There are 9 candidates, all of them crystals of space group R3. We want one with a density of 16.042 g/cm³, accurate to 0.100 g/cm³. The calculations use PET-OMAD-S, run in UPET.

The mean atomic mass of each candidate is already known. It is listed below.

| candidate | mean atomic mass (u) |
|---|---|
| SrSiSb | 79.16 |
| NaTi2BiO6 | 42.37 |
| Hf6W6Bi3Sb | 182.67 |
| SrGeSb | 94.00 |
| AlGa7Sb2As6 | 75.51 |
| Sr3Ga3SiGe2H3 | 54.03 |
| SrSnSb | 109.36 |
| Hg6TeSe5 | 143.83 |
| ScBN2 | 20.95 |

For crystals of space group R3, earlier results link the mean atomic mass to the density. A higher mean atomic mass mostly comes with a higher density. The search follows this trend.

A first calculation for SrSnSb yields a density of 5.264 g/cm³. This is too low. So we choose a crystal with a higher mean atomic mass: Hf6W6Bi3Sb, with 182.67 u. It gives 16.045 g/cm³. This is within the tolerance. So this crystal is the one we were looking for.